Goal: a formation energy of -2.7795 eV/atom, within 0.1000 eV/atom, among 10 crystals that contain niobium. Method PBE, program CP2K 2026.2, one crystal per run. Candidates with their mean nearest-neighbour distance, as calculated before:

| candidate | structure | mean nearest-neighbour distance (Å) |
|---|---|---|
| ZrHfNbGeO8 | P222 | 1.9494 |
| Sr2NbBiO6 | Pmm2 | 2.1126 |
| ZrNbMo2N4 | Cmmm | 2.2015 |
| Ti2NbN3 | P-3m1 | 2.1390 |
| NbWO4 | Pmn2_1 | 1.9865 |
| NbNi4 | I4/m | 2.5294 |
| K3TaNb2O9 | Amm2 | 2.0840 |
| TaNbC2 | P-6 | 2.1545 |
| Ba2NbBiO6 | P4/mmm | 2.2817 |
| YNb | Cm | 2.9159 |

Guide for the search: in earlier results for crystals that contain niobium, formation energy mostly rises with mean nearest-neighbour distance, a larger mean nearest-neighbour distance going with a higher formation energy.

1. First candidate: NbNi4. Formation energy: -0.1954 eV/atom.
2. Above target, so smaller mean nearest-neighbour distance next: ZrHfNbGeO8, mean nearest-neighbour distance 1.9494 Å, gives -2.7248 eV/atom.

This is the crystal sought. Search closed.